A chosen minimum direct gap sought among sheets that contain sulfur

Among 13 sheets that contain sulfur, one with a minimum direct gap of 1.6 eV within 0.1 eV is sought. PBE+D3(BJ) calculations in GPAW, one candidate at a time.

From previous calculations, the candidates have the following mean nearest-neighbour distances:

```
candidate                    form  mean nearest-neighbour distance (Å)
Sn4TeSe4S3           single layer                                 2.67
Ga3InSe2S2               2 layers                                 2.42
YBi2SbS6                 2 layers                                 2.67
ZrSeS        parallel, Se over Zr                                 2.60
Pt3SeS5              single layer                                 2.41
In8Se5S3                 2 layers                                 2.59
Ga8Se7S                  2 layers                                 2.45
HfPt2S6                  2 layers                                 2.42
Hf2Se3S                  3 layers                                 2.60
Al2SeS                   2 layers                                 2.39
ZrHf3S8                  2 layers                                 2.54
InSbTe2S                 2 layers                                 2.84
MoS2        turned 180°, S over S                                 2.40
```

In earlier results for sheets that contain sulfur, mean nearest-neighbour distances and minimum direct gaps mostly move in opposite directions: a larger mean nearest-neighbour distance usually means a smaller minimum direct gap. This guides the choice.

For Al2SeS, the first candidate, minimum direct gap is 2.5 eV. The result is too high, which points to a larger mean nearest-neighbour distance. The next candidate is therefore ZrSeS, with a mean nearest-neighbour distance of 2.60 Å, and it gives 1.1 eV. Linear estimate for mean nearest-neighbour distance: about 2.52 Å. Next ZrHf3S8, the nearest remaining at 2.54 Å: 1.1 eV. Below the target, so a smaller mean nearest-neighbour distance is tried next. Ga3InSe2S2, at 2.42 Å, gives 1.6 eV. Match found after four runs: this crystal meets 1.6 eV within tolerance.